### Screening crystals that contain lanthanum by band gap

Which of 10 crystals that contain lanthanum gives a band gap of 1.183 eV? We accept results within 0.200 eV. Calculations use rVV10 in Quantum ESPRESSO 7.5, one candidate at a time. We did not relax the structures again here. They had already been relaxed with PBEsol.

We list the mean atomic mass of each candidate, which is already known.

| candidate | mean atomic mass (u) |
|---|---|
| LaCuS2 (P2_1/c) | 66.64 |
| LaBiO3 (R3c) | 79.18 |
| LaRhSi3 (I4mm) | 65.22 |
| CsLaTe2 (R-3m) | 131.75 |
| KLaTe2 (R-3m) | 108.30 |
| KLaS2 (R-3m) | 60.53 |
| LaAlO3 (Imma) | 42.78 |
| LaYO3 (P-3m1) | 55.16 |
| LaIrSi3 (I4mm) | 83.08 |
| Cs2NaLaCl6 (Fm-3m) | 64.04 |

In earlier results for crystals that contain lanthanum, candidates whose mean atomic mass is higher mostly have a band gap that is smaller. We rely on this when choosing.

Candidate 1 is KLaS2. It gives 2.541 eV. Above target. The next choice is LaIrSi3, with a higher mean atomic mass of 83.08 u. Its result is 0.000 eV. Drawing a straight line through the last two results gives a mean atomic mass of about 72.58 u. We pick LaCuS2, whose mean atomic mass of 66.64 u is closest. It gives 1.258 eV. The result is close enough to the target. So this crystal is the one we wanted.